**Searching over the biaxial strain in the (100) plane to reach a target volume per atom for B3P2N (Imm2)**

The task was to find the biaxial strain in the (100) plane that brought the volume per atom of B3P2N (Imm2) to 9.91 Å³, within 0.03 Å³. Each run was a GFN1-xTB calculation done in tblite 0.8.0. We could only run calculations at 0, +1, +2 and +3 %, so we limited the search to these settings.

We started at 0 % and got 9.74 Å³. At this point the value was too low. We knew that stretching a crystal usually gives it more volume, so we chose +2 % as the next setting, on the side that this pointed to. It gave 10.07 Å³. Using a linear estimate from the last two runs, we expected the target at about +1.0 %. The run at +1 %, the nearest available setting, gave 9.90 Å³. That was close enough, and the search ended here.

To review the procedure, the table below shows every run in the order in which it was performed.

| strain (%) | volume per atom (Å³) |
|---|---|
| 0 | 9.74 |
| 2 | 10.07 |
| 1 | 9.90 |